Which of 15 crystals that contain antimony reaches a minimum direct gap of 1.577 eV? A deviation of up to 0.050 eV is accepted. The candidates are calculated one after the other, using r2SCAN+D3(BJ) in GPAW 26.7.0.

Input data: the formation energy of each candidate, from earlier calculations.

```
candidate          formation energy (eV/atom)
Bi2Sb2Te5Se (R3m)                      -0.214
BiSbTeSe2 (R3m)                        -0.265
BiSbTe3 (Cm)                           -0.194
Al4SbAs3 (I-42m)                       -0.494
Ga3SbP2 (I-4m2)                        -0.349
BiSbSe3 (Cm)                           -0.351
Al3Sb2As (P3m1)                        -0.321
BiSbS3 (Cm)                            -0.392
BiSb3Te6 (Pm)                          -0.157
GaSb3Te2Se4 (Cm)                       -0.258
Ge3Sb2O9 (P6_3/m)                      -1.654
BiSbTe2Se (Pm)                         -0.245
BiSbTe3 (P2/m)                         -0.194
Mg2SbI (R3m)                           -0.648
In2SbI (P6_3mc)                        -0.240
```

Among crystals that contain antimony, a higher formation energy mostly goes with a smaller minimum direct gap. Earlier results show this. The search uses it as a guide.

First, BiSbSe3 is tried. Its minimum direct gap is 0.395 eV. Too low. The next pick is Mg2SbI, whose formation energy is lower, at -0.648 eV/atom. It gives 0.734 eV. The result falls short. The search moves to a lower formation energy. The candidate is Ge3Sb2O9, at -1.654 eV/atom. The result is 3.936 eV. After three runs, the search is closed without a result. By the guiding rule and the values obtained, the wanted crystal should have a formation energy between -1.654 eV/atom and -0.648 eV/atom. No remaining candidate has a formation energy in that range. The nearest value came from Mg2SbI, at 0.734 eV.